**Searching crystals of three elements for a target mean nearest-neighbour distance**

Among 13 crystals of three elements, we look for one with a mean nearest-neighbour distance of 2.29 Å within 0.03 Å, calculating the mean nearest-neighbour distance with PBEsol in the unnamed code for one candidate at a time.

The mean atomic mass of each candidate is already known and appears in the following table.

| candidate | mean atomic mass (u) |
|---|---|
| LaRhSi3 (I4mm) | 65 |
| TaWN2 (P-6) | 98 |
| Ti2IrSi2 (P4/mbm) | 69 |
| Cu2AgRu (P4/mmm) | 84 |
| TaAlRu2 (P4/mmm) | 103 |
| NbGaO4 (I-4m2) | 38 |
| MgZn4O5 (I-4m2) | 37 |
| CrMoP2 (P-6m2) | 52 |
| ZrSiO4 (Cmmm) | 31 |
| Ga2GeTe4 (I-4m2) | 103 |
| Zr2InN (P6_3/mmc) | 78 |
| ZrTiN2 (C2) | 42 |
| GaInAs2 (R3m) | 84 |

Earlier results establish a rule that holds for crystals of three elements: the mean atomic mass and the mean nearest-neighbour distance mostly rise together. This rule steers the search.

The first candidate is LaRhSi3, and its mean nearest-neighbour distance comes out as 2.52 Å. This is too high, so we turn to a crystal with a lower mean atomic mass: ZrTiN2, with 42 u, which gives 2.14 Å. The last two results, joined by a straight line, point to a mean atomic mass of about 51 u. Among the candidates left, CrMoP2 with 52 u is nearest, and its result is 2.35 Å. After three runs, the search ends without a match. The results so far and the rule that guides the search place the wanted crystal at a mean atomic mass between 42 u and 52 u, yet none of the untried candidates falls in this range. The closest result is that of CrMoP2, at 2.35 Å.